For RbN3 (P4/mmm), the pressure giving an effective electron mass of 0.553 mₑ, within 0.004 mₑ, was sought. The runs used PBEsol in Quantum ESPRESSO 7.5. Runs were available for 0, 4, 8 and 12 GPa, and only for these.

The run at 0 GPa came first and yielded 0.618 mₑ. The value from the first run was too high. That run had used an extreme setting, so all remaining settings lay on one side of it, and 8 GPa came next, giving 0.552 mₑ. The result lay within the tolerance of the target, so no further runs were made.